**A worked search: matching a target maximum atomic spin moment among crystals that contain tin**

Our question: among 8 crystals that contain tin, which one has a maximum atomic spin moment of 2.816 μB, to within 0.030 μB? Each candidate is calculated separately with r2SCAN+D3(BJ) in VASP.

The following table collects the mean nearest-neighbour distance of each candidate from earlier calculations.

| candidate | structure | mean nearest-neighbour distance (Å) |
|---|---|---|
| V3SnSe8 | P-3m1 | 2.53 |
| VSnSe2S2 | P3m1 | 2.52 |
| VSn3Se8 | P-3m1 | 2.62 |
| VSnSe2S2 | Pm | 2.46 |
| CuSnH12N2O6 | P-1 | 1.09 |
| CuSnO3 | Pmma | 2.01 |
| VSnSe4 | P2/m | 2.56 |
| ErAuSn | half-Heusler | 2.88 |

Among crystals that contain tin, earlier results show that the maximum atomic spin moment is mostly larger when the mean nearest-neighbour distance is larger. This guides our choice of candidate.

1. We start with VSnSe2S2 (Pm). The calculation gives 1.333 μB.
2. To bring the value up toward the target, we try ErAuSn, with a larger mean nearest-neighbour distance of 2.88 Å. The result is 2.821 μB.

We are now close enough to the target of 2.816 μB, and this crystal is the one we wanted.